Target: a maximum zone-centre phonon frequency without LO shift of 530 cm⁻¹ for BaTiO3 (P4mm), within 2 cm⁻¹. Setting varied: strain along [001] under uniaxial stress. Each run is calculated with PBE in VASP. Runs are available only at the following settings: -3, -2, -1 and 0 %.

A first calculation at 0 % gives 572 cm⁻¹. With the first run at an end of the range and its value too high, only one direction is left to explore. The workflow continues with −2 %: 545 cm⁻¹.

A straight line through the last two runs reaches the target at about −3.1 %. The nearest available setting is −3 %, which gives 531 cm⁻¹. This value is close enough to the target, and the search stops here.